The task is to find the share of S replaced by Te at which Zn4CdSe2S3 (R3m) has a band gap of 0.8 eV, within 0.1 eV, using PBE in GPAW. Relaxation of the crystal structures was done first, with LDA. Calculations are available only at the following settings: 0, 16.7, 50, 83.3 and 100 %.

At 83.3 %, the first run yields 0.6 eV. The result lies below the target, and one run cannot show which way to move. The run at 100 % gives 0.3 eV. The value moved away from the target, so the next setting is 50 %, on the opposite side. It yields 0.8 eV. The result meets the target of 0.8 eV within the tolerance, so no further run is needed. The search took three runs.